The aim is to find the biaxial strain in the (111) plane that brings the density of LiZnP (half-Heusler) to 3.613 g/cm³, with a tolerance of 0.010 g/cm³. Runs were done with SevenNet-l3i5 in SevenNet 0.13.0. Apart from -3, -2, -1 and 0 %, no settings are accessible to the runs.

Starting at -3 %, the result is 3.752 g/cm³. The value so far is too high. Since stretching a crystal usually lowers its density, the next run uses -2 %, which gives 3.696 g/cm³. The last step went the right way but not far enough, so 0 % is tried next. It gives 3.587 g/cm³. The target lies between the results at -2 % and 0 %, so -1 % is tried next. It gives 3.641 g/cm³. The closest result is 3.587 g/cm³, obtained with 0 %, and it is still outside the tolerance. The target of 3.613 g/cm³ lies between the results for -1 % and 0 %, which are neighbouring settings, so no further setting can be tried. Linear interpolation gives about -0.5 % as the point where the target would be reached.